We have 13 crystals that contain aluminium and want one with an effective electron mass of 0.691 mₑ, give or take 0.040 mₑ. The effective electron mass is obtained from rSCAN calculations in VASP, for one candidate after another. The geometries used here come from an earlier relaxation with r2SCAN. The following table collects the minimum direct gap of the candidates, as found in earlier calculations.

| candidate | structure | minimum direct gap (eV) |
|---|---|---|
| AlGaIn6N8 | P3m1 | 0.69 |
| Al3Ga3AsP5 | P3m1 | 1.83 |
| AlGaIn6S8 | Amm2 | 1.12 |
| SrTiAl2O6 | R32 | 2.14 |
| BaHfAl2O6 | P4/mmm | 2.98 |
| AlGaIn6Se8 | Amm2 | 0.69 |
| SrZrAl2O6 | P4/mmm | 2.72 |
| YScAlInN4 | Cm | 2.17 |
| Al2Ga3InN6 | Cm | 2.27 |
| AlGaIn4As6 | Cm | 0.42 |
| BaZrAl2O6 | P4/mmm | 2.52 |
| SrHfAl2O6 | R32 | 4.33 |
| ScNb2AlO8 | Cm | 4.04 |

We choose with a rule drawn from earlier results for crystals that contain aluminium: a larger minimum direct gap mostly means a larger effective electron mass.

Our first choice is Al2Ga3InN6. Its effective electron mass is 0.217 mₑ.

That is too low, so next we take a crystal with a larger minimum direct gap: SrHfAl2O6, whose minimum direct gap is 4.33 eV. It gives 0.716 mₑ.

That matches 0.691 mₑ within the tolerance, so this crystal is the one sought, found after two runs.